# A survey of crystals that contain germanium for a chosen band gap

Calculations with the unnamed code at the HSEsol level are applied to 11 crystals that contain germanium, one at a time, to find a crystal whose band gap is 4.415 eV within 0.200 eV. The crystal structures used here had previously been relaxed with PBE.

For all candidates the mean atomic mass is available in advance, as the following table shows.

```
candidate       structure  mean atomic mass (u)
SiGe6Sn5             P31m                    88
SiGe                 R-3m                    50
Co2SiGe              P2_1                    55
ZnGeO3               C2/m                    37
GeO2               rutile                    35
Zr2HfGeO8            Pmm2                    47
Al4Ga4SiGe3O20         P1                    30
Si5GeN8                Pm                    23
Ru2SiGe              P2_1                    76
MgZnGe2O6              R3                    33
ZnGeP2              I-42d                    50
```

The choice of candidates was guided by earlier results for crystals that contain germanium, in which a higher mean atomic mass is mostly accompanied by a smaller band gap.

The first calculation, for Si5GeN8, returns 5.345 eV. As the result exceeds the target, the search turns to a crystal with a higher mean atomic mass, namely MgZnGe2O6 (33 u), and obtains 4.498 eV. The crystal thus satisfies the requirement, and the search concluded after two runs.